Among 10 crystals that contain scandium, the one with a Debye temperature of 429 K, within 10 K, was sought. The Debye temperature was calculated for one candidate at a time at the PBEsol level with VASP 6.6.1. Earlier calculations provide the volume per atom for every candidate. These values are given below.

| candidate | volume per atom (Å³) |
|---|---|
| ScGaIn4N6 (C2/m) | 11.9 |
| ScInN2 (I-42d) | 14.8 |
| Sc2AsP (P4/mmm) | 19.0 |
| Sc4SbAs3 (Pm-3m) | 21.1 |
| ScAlIn2N4 (R-3m) | 11.2 |
| Sc4InN5 (I4/mmm) | 11.5 |
| Sc3AuPt2 (P-3m1) | 17.8 |
| Sc2AgAu (Heusler) | 19.1 |
| YScGa2O6 (R3) | 11.2 |
| Sc2InN3 (P3m1) | 14.6 |

Candidates were selected with the help of earlier results for crystals that contain scandium, which show that a larger volume per atom mostly coincides with a lower Debye temperature. Initially, ScAlIn2N4 was calculated, and its Debye temperature was found to be 621 K. The value being above the target, the next candidate was ScInN2, which has a larger volume per atom (14.8 Å³). It gave 394 K. A straight line through the last two results put the target at a volume per atom of about 14.2 Å³. Of the candidates left, Sc2InN3 came nearest, at 14.6 Å³, and gave 429 K. After three runs, Sc2InN3 was identified as meeting the target of 429 K, with 429 K.